### Finding a wanted formation energy among crystals of space group P3m1 that contain nitrogen

Using PBE in Quantum ESPRESSO, I calculate the formation energy of one candidate at a time until one of 16 crystals of space group P3m1 that contain nitrogen reaches -0.6891 eV/atom, within 0.0500 eV/atom.

Earlier calculations give the volume per atom of each candidate, listed in the table below.

```
candidate    volume per atom (Å³)
ZnIn6SiN8                    14.5
In3AsPN                      23.6
YGa5N6                       12.8
Al3In5P4N4                   18.8
AlInSb2N4                    16.3
HfTi2TaN4                    10.4
YScInN3                      13.1
ZrTaNb4N6                    11.0
Ga5In3As4N4                  19.1
Ta2W2CN3                     10.6
Al3In3PN5                    14.5
Ti5NbC3N3                    10.1
ZrRuMo4N6                    10.4
Al3AsN2                      13.9
Al3SbN2                      15.7
Al3PN2                       13.5
```

I choose the next candidate using a trend from earlier results: in crystals of space group P3m1 that contain nitrogen, a larger volume per atom mostly comes with a higher formation energy. My first calculation is for YScInN3, and it gives -1.0793 eV/atom. The value falls short of the target, so I move to AlInSb2N4, whose volume per atom of 16.3 Å³ is larger. The calculation gives 0.2174 eV/atom. From the last two results, a straight line suggests a volume per atom near 14.1 Å³. I take Al3AsN2, the nearest of those left at 13.9 Å³, and obtain -0.6964 eV/atom. This is the crystal I was looking for, so the search ends here.